Our question: at what biaxial strain in the (100) plane does the density of FeCo2Ni4Au (Pmm2) reach 11.16 g/cm³, within 0.02 g/cm³? We answer it with PBEsol calculations in VASP. Runs are possible at -2, -1, 0, +1 and +2 %, and at no other setting.

We begin with a run at +1 %. It returns 11.01 g/cm³. We are too low at the moment. Recall that stretching a crystal usually lowers its density. This points us to -1 %, which gives 11.19 g/cm³. The runs at -1 % and +1 % sit on either side of the target. A setting between them is next: 0 %. It gives 11.10 g/cm³. None of the settings gives a result within the tolerance. The target of 11.16 g/cm³ is bracketed by the neighbours -1 % and 0 %. Of these, -1 % comes closest, with 11.19 g/cm³. If we join the two results by a straight line, the target sits at about -0.7 %.